### Which of the crystals of space group R-3m that contain silicon has the wanted mean nearest-neighbour distance

Search among 12 crystals of space group R-3m that contain silicon for a mean nearest-neighbour distance of 2.542 Å, tolerance 0.020 Å. Each candidate run separately with r2SCAN in VASP. Table of candidates with their known mean atomic mass:

\begin{tabular}{lr}
\hline
candidate & mean atomic mass (u) \\
\hline
CoNi2RuSi8 & 41.84 \\
NbMoSi2 & 61.26 \\
TiTaSi2 & 71.25 \\
SrSi2 & 47.93 \\
NiPtSi4 & 61.02 \\
AlFe6Si & 48.77 \\
CoNiSi4 & 38.33 \\
TiSi & 37.98 \\
Si5PbN8 & 32.83 \\
Si7C & 26.08 \\
Si3C & 24.07 \\
Hf5Si4N & 101.88 \\
\hline
\end{tabular}

Earlier results on crystals of space group R-3m that contain silicon: mean atomic mass and mean nearest-neighbour distance mostly rise together. A higher mean atomic mass usually means a larger mean nearest-neighbour distance. This guides which candidate to try.

Run 1 is CoNiSi4. Its mean nearest-neighbour distance comes out at 2.290 Å. Under target, so higher mean atomic mass next. Candidate NiPtSi4, mean atomic mass 61.02 u. Result: 2.364 Å. Too low a result points to a higher mean atomic mass, and TiTaSi2, at 71.25 u, is calculated next, yielding 2.546 Å. This is the one. We stop here.